Al3GaSb3As (Cm) and its strain normal to the plane: a scan of biaxial strain in the (100) plane

Runs with PET-OMAD-S in UPET 0.3.1 are used to determine the biaxial strain in the (100) plane at which Al3GaSb3As (Cm) has a strain normal to the plane of -0.45 %, within 0.10 %. Runs can be carried out at -2, -1, +1 and +2 %, and nowhere in between.

Starting at -2 %, the result is 1.11 %. At this stage the result is too high. It is known that a crystal that is stretched in a plane usually gets thinner across it, so the search moved to +1 %, which gave -0.51 %. As this is within the tolerance around the target, the search ends. An interpolation between the runs puts the point of exactly -0.45 % at roughly +0.89 %.